For YC2 (I4/mmm), the strain along [001] under uniaxial stress was sought at which the product of resistivity and mean free path equals 10.34 ×10⁻¹⁶ Ω m², within 0.02 ×10⁻¹⁶ Ω m². The answer was obtained from r2SCAN calculations in the unnamed plane-wave code. Calculations are restricted to the settings -3, -2, -1 and 0 %, and no others can be run.

A first run was made at 0 % and gave 10.65 ×10⁻¹⁶ Ω m². Since the first run already used an extreme setting and its value came out too high, the search could only continue in one direction. The next run was made at −2 %, which gave 10.44 ×10⁻¹⁶ Ω m². The last two runs, joined by a straight line, reach the target at about −3.0 %. The run at −3 %, the nearest available setting, gave 10.35 ×10⁻¹⁶ Ω m². That meets the target: at −3 %, a value of 10.35 ×10⁻¹⁶ Ω m² was obtained, after three runs in total.